A crystal with the wanted ionisation energy among films with (11-20) faces

Goal: find which of 8 films with (11-20) faces has an ionisation energy of 4.551 eV, within 0.040 eV. Candidates are calculated one at a time with PBE+D3 in SIESTA. The crystal structures were relaxed beforehand with PBE.

Earlier calculations give the following band gap for the candidates:

| candidate | crystal structure | film | band gap (eV) |
|---|---|---|---|
| AlN(11-20) | wurtzite | 7.8 Å | 2.780 |
| Zn2TeS(11-20) | R3m | 4.1 Å | 3.097 |
| ZnHgTeS(11-20) | R3m | 6.5 Å | 1.444 |
| NaGeN(11-20) | P6_3mc | 7.8 Å | 0.823 |
| GaInAsP(11-20) | P3m1 | 8.3 Å | 1.523 |
| Ga5As3P2(11-20) | R3m | 8.0 Å | 1.202 |
| AlInAs2(11-20) | R3m | 8.4 Å | 1.317 |
| Al4BiSbAs2(11-20) | R3m | 4.3 Å | 1.689 |

For films with (11-20) faces, earlier results link a larger band gap mostly to a higher ionisation energy. The next candidate is chosen accordingly.

1. AlInAs2(11-20) comes first and gives 5.109 eV.
2. Since the value is too high, we pick NaGeN(11-20), whose band gap is smaller at 0.823 eV. The result is 2.805 eV.
3. A straight line through the last two results puts the target at a band gap of about 1.197 eV. Of the remaining candidates, Ga5As3P2(11-20) comes nearest (1.202 eV) and gives 5.005 eV.

The search has ended without a match. The results so far and the search rule put the wanted band gap between 0.823 eV and 1.202 eV, but no untried candidate falls in that range. The closest result came from Ga5As3P2(11-20), with 5.005 eV.